Here we search 13 crystals that contain niobium for one with a density of states near the Fermi level of 0.69 states/eV per atom, accepting a deviation of 0.02 states/eV per atom. The calculations, made one candidate at a time, use r2SCAN in VASP.

We start from earlier calculations, which provide the mean nearest-neighbour distance of each candidate. The following table summarizes them.

| candidate | structure | mean nearest-neighbour distance (Å) |
|---|---|---|
| Nb2SbC | P6_3/mmc | 2.40 |
| TiTaNbN3 | P3m1 | 2.16 |
| BaNaNbBiO6 | F-43m | 2.20 |
| NbSi4C5 | R3m | 1.91 |
| Hf2NbMoN4 | I-4m2 | 2.20 |
| NbRe2Mo | C2/m | 2.72 |
| KSrNb2O6 | P4/mmm | 2.17 |
| NbP2 | P6/mmm | 2.53 |
| TaNb4As5 | C2/m | 2.62 |
| NbCu6Mo | P-6m2 | 2.57 |
| Zr2Ta3NbN3 | Cm | 2.17 |
| TiTa2NbSi4 | Pmm2 | 2.61 |
| ZrTaNb2N4 | P-6m2 | 2.21 |

For crystals that contain niobium, earlier results suggest a simple rule: where the mean nearest-neighbour distance is larger, the density of states near the Fermi level is mostly higher as well. We let this rule guide the search.

1. The first candidate is Hf2NbMoN4, with a calculated density of states near the Fermi level of 0.52 states/eV per atom.
2. We are below the target, so we look for a larger mean nearest-neighbour distance. The choice falls on Nb2SbC, with 2.40 Å, which gives 0.51 states/eV per atom.
3. This is a step in the wrong direction, although the rule of thumb suggested otherwise. The mean nearest-neighbour distance is clearly not all that counts, as the case of Nb2SbC shows. Since the value is too low, the next candidate should have a larger mean nearest-neighbour distance. We take TiTa2NbSi4 (2.61 Å) and find 0.41 states/eV per atom.
4. The result for TiTa2NbSi4 has moved away from the target, contrary to the rule of thumb. This shows that the mean nearest-neighbour distance is not the only factor that matters. Since the value is too low, the next candidate should have a larger mean nearest-neighbour distance. We take NbRe2Mo (2.72 Å) and find 0.69 states/eV per atom.

This is the crystal we were looking for, and the search ends here after four runs.